The task is to find the pressure that brings the volume per atom of BaO (rock salt) to 19.5 Å³. A deviation of up to 0.1 Å³ is accepted. We use TPSS in VASP 6.6.1. Only the settings 0, 2, 4 and 8 GPa are available for runs.

The first run, at 0 GPa, gives 21.3 Å³. A value that is too high calls for a change of setting. Since pressure lowers the volume per atom, the change went toward 2 GPa. This gave 20.8 Å³. Drawing a straight line through the last two results gives about 7.2 GPa. The run at 8 GPa, the nearest setting, yields 19.5 Å³. The result lies within the tolerance. No further runs are needed.